# Finding the right strain along [010] under uniaxial stress for the density of Pb2SO5 (C2/m)

For Pb2SO5 (C2/m), we want a density of 6.55 g/cm³ (within 0.01 g/cm³) and ask which strain along [010] under uniaxial stress gives it. Calculations with MACE-MPA-0 in MACE were used to find out. Only the settings -3, -2, -1 and 0 % were possible for the runs.

The first run, at 0 %, gives 6.51 g/cm³. Since stretching a crystal usually lowers its density and our value was too low, it made sense to try −2 % next. That run gave 6.58 g/cm³.

A straight line through the last two runs reaches the target at about −1.1 %. The nearest setting we can use is −1 %, and it gives 6.55 g/cm³. We stopped here, since this result is within the tolerance. In total the search took three runs.